# Screening crystals of space group C2/c for a target minimum direct gap

Task: find which of 8 crystals of space group C2/c has a minimum direct gap of 4.08 eV, within 0.20 eV. Minimum direct gap calculated one candidate at a time with r2SCAN in VASP 6.6.1. Before the runs, all structures had been relaxed with r2SCAN+D3(BJ).

Mean atomic mass of each candidate, already known:

```json
[
  {"candidate": "GeF4", "mean atomic mass (u)": 29.7},
  {"candidate": "PbF4", "mean atomic mass (u)": 56.6},
  {"candidate": "VO4", "mean atomic mass (u)": 23.0},
  {"candidate": "SnF4", "mean atomic mass (u)": 38.9},
  {"candidate": "HfTiS4", "mean atomic mass (u)": 59.1},
  {"candidate": "SiF4", "mean atomic mass (u)": 20.8},
  {"candidate": "VS4", "mean atomic mass (u)": 35.8},
  {"candidate": "RuO4", "mean atomic mass (u)": 33.0}
]
```

Previous results for crystals of space group C2/c: higher mean atomic mass, mostly smaller minimum direct gap. Used to order the candidates.

Start with PbF4: 1.97 eV. This is too low, so the next candidate has a lower mean atomic mass: SnF4, with 38.9 u. It gives 4.04 eV. This is the crystal sought. Search closed.